Among 9 crystals of space group C2, we seek one whose effective hole mass equals 0.9 mₑ within 0.1 mₑ, evaluating the candidates one after another with PBEsol in Quantum ESPRESSO. The candidates and their minimum direct gaps, known from earlier calculations, are listed below.

| candidate | minimum direct gap (eV) |
|---|---|
| Zr3Ge3N8 | 1.5 |
| Cd6TeSe3S2 | 0.5 |
| Y2TaNbO8 | 3.9 |
| ZnAlInTe2S2 | 0.9 |
| SiSnSe4 | 1.0 |
| ZrWBi2O8 | 2.1 |
| Zn6Te5Se | 1.1 |
| Sc2GaInB2N6 | 1.9 |
| ScInSi2O7 | 3.6 |

The choice of candidates was guided by earlier results for crystals of space group C2, in which a larger minimum direct gap mostly came with a larger effective hole mass.

The first calculation, for Sc2GaInB2N6, yields 1.9 mₑ. With the result too high, the search moves to Cd6TeSe3S2, whose minimum direct gap of 0.5 eV is smaller, and obtains 0.2 mₑ. From the last two results, a linear estimate suggests a minimum direct gap of about 1.1 eV. Among the remaining crystals, Zn6Te5Se (1.1 eV) lies nearest and gives 0.2 mₑ. To raise the result, we choose a crystal with a larger minimum direct gap, Zr3Ge3N8 at 1.5 eV, which gives 0.9 mₑ. This is the crystal that was sought, and the search ends here.